Finding the share of Sn replaced by Fe that gives Sn (diamond) a chosen density of states near the Fermi level

For Sn (diamond), the task is to locate the share of Sn replaced by Fe that gives a density of states near the Fermi level of 0.496 states/eV per atom, with a tolerance of 0.030 states/eV per atom. The runs are done with PBEsol in the unnamed plane-wave code. We cannot choose the setting freely, because runs are possible only at 0, 3.12, 6.25 and 12.5 %.

The first run, at 12.5 %, gives 0.665 states/eV per atom. Since the first run, made at the end of the range, gave a value that was too high, every setting that could lower it lies on the same side. We take 6.25 % next and find 0.496 states/eV per atom. This agrees with the target within the tolerance, which concludes the search.